At which share of N replaced by C does the mean nearest-neighbour distance of TaN (WC type) reach 2.2391 Å, within 0.0020 Å? Runs with r2SCAN in VASP answer this. The available settings are 0, 33.3, 66.7 and 100 %. No other setting can be run.

First, 0 %: the run gives 2.2290 Å. The opening run, at the extreme setting, gave a value below the target. That leaves settings on a single side, and 66.7 % came next, with a result of 2.2534 Å. A linear estimate puts the target at roughly 28 %, so the next run is at 33.3 %, the closest setting. It gives 2.2383 Å. That result is within the tolerance, and the search stops after three runs.